The aim is to find, among 10 crystals that contain magnesium, one with a Young's modulus of 96.1 GPa ± 7.0 GPa. Candidates are calculated one by one with SevenNet-l3i5+D3(BJ) in SevenNet 0.13.0.

For each candidate, the formation energy from earlier calculations is shown in the table.

\begin{tabular}{lr}
\hline
candidate & formation energy (eV/atom) \\
\hline
MgTiO3 (cubic perovskite) & -2.558 \\
Mg2In2O5 (C2/m) & -2.074 \\
Mg2Ga2O5 (P2\_1/m) & -2.278 \\
Mg3Cd3Se5S (P3m1) & -0.906 \\
MgZn2Cd3Te6 (P3m1) & -0.429 \\
MgCdTe2 (I-42d) & -0.586 \\
MgZn3HgS5 (R3m) & -0.843 \\
BaMgTeSe (R3m) & -1.447 \\
Cs3MgCl5 (I4/mcm) & -2.115 \\
Mg2AlGa3O8 (R-3m) & -2.419 \\
\hline
\end{tabular}

The choice is guided by earlier results for crystals that contain magnesium. In these, the Young's modulus is mostly lower where the formation energy is higher.

1. The search begins with Mg3Cd3Se5S. The calculated Young's modulus is 39.2 GPa.
2. This is too low. A crystal with a lower formation energy is next: BaMgTeSe, with -1.447 eV/atom. It gives 47.9 GPa.
3. To bring the value up, a crystal with a lower formation energy is chosen. This is Mg2In2O5 (-2.074 eV/atom), which gives 154.2 GPa.

The search stopped after three runs. According to the results and the search rule, the wanted formation energy lies between -2.074 eV/atom and -1.447 eV/atom. No untried candidate has a formation energy in this range. The closest result was 47.9 GPa, for BaMgTeSe.